We search among 13 crystals that contain tin for one with a mean nearest-neighbour distance of 2.4888 Å within 0.0500 Å, computing one candidate at a time with PET-OMAD-S in UPET. The mean atomic mass is already known for every candidate. The table lists it:

| candidate | structure | mean atomic mass (u) |
|---|---|---|
| ZrSi2Ge2SnN8 | Pm | 37.39 |
| In7Au4Sn | P-43m | 142.53 |
| CsSnI2Br | P4/mmm | 117.06 |
| Ge7Sn3Pb2 | Cm | 106.58 |
| Si2GeSn | P-4m2 | 61.88 |
| Rh2Sn | Pnma | 108.18 |
| Cs2GeSnI6 | P4/m | 121.86 |
| SiGe4SnN8 | R3m | 39.24 |
| AuSn | NiAs type | 157.84 |
| Ti4PdPt3SiSn3 | R3m | 105.61 |
| Si2GeSn | Cm | 61.88 |
| Lu2In3Sn3 | Pmm2 | 131.32 |
| Ni3Cu3Sn2 | Pm | 75.52 |

For crystals that contain tin, earlier results link a higher mean atomic mass with a larger mean nearest-neighbour distance in most cases. The next choice relies on this.

For In7Au4Sn, the first candidate, we obtain a mean nearest-neighbour distance of 2.8347 Å. To lower the result, we pick Rh2Sn, whose mean atomic mass is lower at 108.18 u. The calculation gives 2.6380 Å. A linear estimate from the last two results places the target near a mean atomic mass of 82.12 u. We take Ni3Cu3Sn2, the closest remaining candidate at 75.52 u, and obtain 2.5564 Å. Drawing a straight line through the last two results, we expect the target at a mean atomic mass of about 48.46 u. The nearest candidate left is SiGe4SnN8 (39.24 u), which yields 1.9286 Å. Since the result is too low, we go to a higher mean atomic mass: Si2GeSn (P-4m2), at 61.88 u, gives 2.4664 Å. With its value inside the tolerance around the target of 2.4888 Å, this crystal completes the search after five runs.